Screening crystals of three elements by band gap

The question was which of 10 crystals of three elements reaches a band gap of 5.8 eV within 0.2 eV, and we answered it by calculating one candidate at a time with mBJ in VASP 6.6.1. We took structures that had already been relaxed with r2SCAN. The table gives the known mean atomic mass of every candidate.

| candidate | mean atomic mass (u) |
|---|---|
| CdCO3 (R-3c) | 34 |
| ZnCS3 (R-3c) | 35 |
| TaAlO4 (Cmc2_1) | 45 |
| Ge2Sb2Se5 (Cm) | 87 |
| MgB2H8 (P4_2nm) | 5 |
| SnPb4S5 (Immm) | 111 |
| Na2HgSe2 (I4/mmm) | 81 |
| Si3GeO8 (Pmmm) | 24 |
| La4Si3O12 (R-3m) | 44 |
| InTlTe2 (I4/mcm) | 144 |

In earlier results for crystals of three elements, the band gap was mostly smaller where the mean atomic mass was higher. The search uses this as a guide.

1. Starting with Ge2Sb2Se5, we obtain 0.2 eV.
2. Since the result is too low, we chose MgB2H8, whose mean atomic mass is lower at 5 u, and obtained 8.2 eV.
3. The last two results, taken on a straight line, call for a mean atomic mass near 30 u, and the best match remaining, CdCO3 with 34 u, gives 5.5 eV.
4. The value is below the target, and the next candidate therefore has a lower mean atomic mass. For Si3GeO8, with 24 u, the result is 5.7 eV.

That is close enough to the target, 5.8 eV, and the search ends with this crystal after four runs.